### Finding the biaxial strain in the (001) plane that sets the mean nearest-neighbour distance of NaAlH4 (I4_1/a)

We look for the biaxial strain in the (001) plane at which NaAlH4 (I4_1/a) has a mean nearest-neighbour distance of 1.7562 Å. A deviation of up to 0.0020 Å is accepted. Each run is a PBE+D3 calculation with GPAW. The list of possible settings is fixed: -4.5, -3, -1.5 and 0 %. Runs at other settings are not possible.

We start at 0 %. The result is 1.7600 Å. The search stands at a value that is too high. It is known that stretching a crystal usually moves its atoms apart. Following that, the next setting is −3 %. It gives 1.7425 Å. The runs at −3 % and 0 % lie on either side of the target. A run at −1.5 %, between them, gives 1.7521 Å. None of the available settings hits the target of 1.7562 Å. It sits between the results for the adjacent settings −1.5 % and 0 %. Both are outside the tolerance. Of the two, 0 % is closer, with 1.7600 Å. Linear interpolation reaches the target at about −0.7 %.